## A target band gap among crystals that contain oxygen

This exercise looks for a band gap of 11.89 eV, within 0.20 eV, among 11 crystals that contain oxygen. Candidates are run one after the other with ωB97X in VASP. All structures had been relaxed beforehand with HSE06. The mean atomic mass needs no new calculation. Its values for all candidates are:

| candidate | structure | mean atomic mass (u) |
|---|---|---|
| Ba4BiPO | I4mm | 115.04 |
| HfGeN2O | Cc | 59.03 |
| Sc2ZnO4 | R3m | 31.33 |
| MgO | rock salt | 20.15 |
| Sc2CdO4 | R3m | 38.05 |
| Mg4Se3O | Pm-3m | 43.77 |
| Ba2LaTaO6 | R-3 | 69.05 |
| Ba2LaTaO6 | C2/m | 69.05 |
| Ba3ZnP2O | P4/mmm | 79.33 |
| MgSc2O4 | R3m | 25.46 |
| Mg4SeO3 | Pm-3m | 28.02 |

For crystals that contain oxygen, earlier results link a higher mean atomic mass to a smaller band gap in most cases. The choice of candidates follows this rule.

1. The search begins with Mg4Se3O, which gives 7.10 eV.
2. We need a higher value and therefore a lower mean atomic mass. The next candidate, MgO (20.15 u), yields 11.82 eV.

This crystal is the one that was looked for, and the search ends.